The question for TaB (rock salt) is at which share of Ta replaced by Nb its mean nearest-neighbour distance reaches 2.299 Å, within 0.001 Å. We answer it with PET-OMat-S calculations in UPET 0.3.1. Keep in mind that the calculations can only be done at 0, 25, 50, 75 and 100 %.

At 75 %, the first result is 2.309 Å. Since the result is too high and a single run gives no direction, we add a run at 25 %, which gives 2.302 Å.

A straight line through the last two runs reaches the target at about 4 %. The nearest available setting is 0 %, which gives 2.299 Å. Close enough to the target of 2.299 Å, so we are done after three runs.